Dependence of the strain normal to the plane of Al3InO6 (R32) on the biaxial strain in the (0001) plane

For Al3InO6 (R32), the biaxial strain in the (0001) plane is varied until the calculated strain normal to the plane equals -1.171 % within 0.100 %. All runs use PBEsol in Quantum ESPRESSO. Calculations are available only at the settings -2, -1, +1 and +2 %.

A first calculation at -2 % gives a value of 1.276 %. At this stage the value was too high. It is known that a crystal that is stretched in a plane usually gets thinner across it. The search therefore turned to +1 %, and the result was -0.612 %. From the last two runs, a linear estimate puts the target at roughly +1.9 %. At +2 %, the nearest setting available, the result is -1.206 %. Since this value is within the tolerance of the target value, no further runs are needed.

Each run mentioned above appears in the table below, listed in the order of its calculation.

```
strain (%)  normal strain (%)
-2                      1.276
1                      -0.612
2                      -1.206
```